The question addressed was at which pressure the minimum direct gap of MgZnO2 (P-4m2) attains 2.198 eV, within 0.020 eV. It was answered by PBE+D3(BJ) calculations performed with GPAW 26.7.0. The crystal structures had been relaxed beforehand with PBEsol. Runs are available at 0, 4, 8 and 12 GPa only.

At 12 GPa, a value of 2.237 eV was obtained in the first run. A value above the target was obtained in the first run, which used a setting at one end of the range. The search is therefore continued on the one remaining side, with 8 GPa. The result is 2.154 eV. The search is ended without a suitable setting. For the neighbouring settings 8 GPa and 12 GPa, results on either side of 2.198 eV were obtained, and neither lies within the tolerance. The nearest result, 2.237 eV, was given by 12 GPa. Linear interpolation between the two places the target at about 10.1 GPa.